The question is at which biaxial strain in the (010) plane the band gap of SrBiIO2 (Cmcm) reaches 2.75 eV, within 0.01 eV. I approached it with PBEsol calculations in VASP. Runs are possible at -1, -0.5, 0, +0.5 and +1 % and at no other settings.

At -1 %, the calculation gives 2.80 eV.

Since the starting point was an extreme setting and the result was too high, the search can only move in one direction. The next candidate is 0 %, and it yields 2.75 eV.

This lies within the tolerance, so the search ends here.